The target is a band gap of 0.93 eV for PtSnSe2S2 (single layer), within 0.01 eV. I varied the biaxial strain in its plane and calculated each setting with rVV10 in VASP. The structures were not relaxed with the method used here. That step was done with PBE. I can only run it at -1.2, 0, +1.2 and +2.4 %.

I started at 0 %. That gives 0.87 eV. The result falls short of the target. One run can't tell me which way to move, so I tried +1.2 % as well. It came out at 0.94 eV. That is close enough to the target of 0.93 eV, and I stopped there.